For TiGa (P4/mmm), the density should reach 6.42 g/cm³, within 0.01 g/cm³. The task is to find the biaxial strain in the (001) plane at which this happens. Each run is a PBEsol calculation in GPAW. The calculations can only be done at 0, +0.8, +1.6 and +2.4 %.

The search begins at +1.6 %. Here the result is 6.32 g/cm³.

So far the result is too low. Since stretching a crystal usually lowers its density, the next setting should be +0.8 %. The run with +0.8 % gives 6.37 g/cm³.

The last two runs define a straight line. This line reaches the target at roughly 0.00 %. The run at the nearest setting, 0 %, gives 6.42 g/cm³.

This value is close enough to 6.42 g/cm³. No further runs are needed.